To find a crystal with a Young's modulus of 273.6 GPa, within 8.0 GPa, among 10 crystals of space group P4/mmm, the candidates are calculated successively with PET-OMat-S in UPET.

The candidates, together with their volumes per atom from earlier calculations, are listed below.

```
candidate   volume per atom (Å³)
Sr2VGaO6                    12.0
AlCu2Mo3                    14.3
Cs2HgPbBr6                  40.1
ScNbGa2                     17.6
Cs2ZnPbBr6                  37.8
Al3CuRu2                    13.5
Co5NiRu2                    11.6
Mn2GaFeC                    10.9
Ni2AuSn                     14.8
Cs2CdPbBr6                  39.3
```

The choice is guided by a trend in earlier results for crystals of space group P4/mmm: those with a larger volume per atom mostly show a lower Young's modulus. The search begins with Ni2AuSn, whose Young's modulus is calculated to be 115.6 GPa. Since the value falls short of the target, the next candidate should have a smaller volume per atom. The choice falls on Co5NiRu2 (11.6 Å³), which gives 269.8 GPa. The calculation for Co5NiRu2 gives 269.8 GPa, which meets the target after two runs.